Among 8 crystals of space group P4/nmm, a crystal is sought whose band gap is 0.9 eV, to within 0.1 eV. For this purpose the band gap is calculated candidate by candidate with G0W0@PBE using VASP 6.6.1. Prior to these calculations, the structures had been relaxed with PBE+D3(BJ).

The table below lists the known mean atomic mass of each candidate.

| candidate | mean atomic mass (u) |
|---|---|
| Bi2Te2O | 137.83 |
| LiHO | 7.98 |
| PbO | 111.60 |
| BaO | 76.66 |
| CuBr | 71.72 |
| BiIO | 117.29 |
| BiClO | 86.81 |
| BiBrO | 101.63 |

The choice is guided by a trend seen in earlier results for crystals of space group P4/nmm: among them, a higher mean atomic mass mostly goes with a smaller band gap.

As the first candidate, BaO is taken. Its band gap comes out as 4.6 eV. This result is too high, so a crystal with a higher mean atomic mass is taken next: Bi2Te2O, with a mean atomic mass of 137.83 u. It gives 0.9 eV. This crystal is therefore the one that was sought, and the search ends.